### Setting the density of RbCdCl3 (cubic perovskite) by variation of share of Rb replaced by K

For RbCdCl3 (cubic perovskite), the share of Rb replaced by K is varied until the density comes to 3.35 g/cm³ within 0.02 g/cm³. Method: PBE, program: GPAW. The available settings are limited to 0, 25, 50, 75 and 100 %.

A first run at 75 % gives 3.10 g/cm³.

Too low, but one run does not show which way to go. At 100 %, 2.97 g/cm³ is obtained.

A straight line through the last two runs reaches the target at about 27 %. The nearest available setting, 25 %, gives 3.34 g/cm³.

This is within the tolerance, and the search ends.